To find the share of Br replaced by Cl that brings the band gap of Bi2I3Br3 (single layer) to 3.196 eV within 0.004 eV, a series of LAK calculations was run in VASP. Before these calculations, the structures were relaxed using PBE. Calculations are, however, available only at 0, 33.3, 66.7 and 100 %, so the answer must be drawn from these settings alone.

The first run, at 66.7 %, gives 3.227 eV. The result lies above the target, but one run cannot indicate the direction to move. A second run at 0 % gives 3.175 eV.

On a linear estimate, the target should be met at approximately 27 %. The closest setting on offer is 33.3 %, and there the result is 3.196 eV. After three runs, the setting 33.3 % yields 3.196 eV, which satisfies the target of 3.196 eV.